The aim is to find the share of Se replaced by Te at which Zn2Cd3Se2S3 (Cm) has a lattice parameter b of 7.079 Å, within 0.007 Å. Method: PET-OMAD-S in UPET. The available settings are 0, 25, 50, 75 and 100 %, and no others can be run.

The search starts at 100 %, with a result of 7.117 Å.

Starting at the extreme setting left a value that is too high. Every remaining setting lies on one side. The next run uses 75 % and gives 7.081 Å. The result lies within the tolerance, so no further run is needed.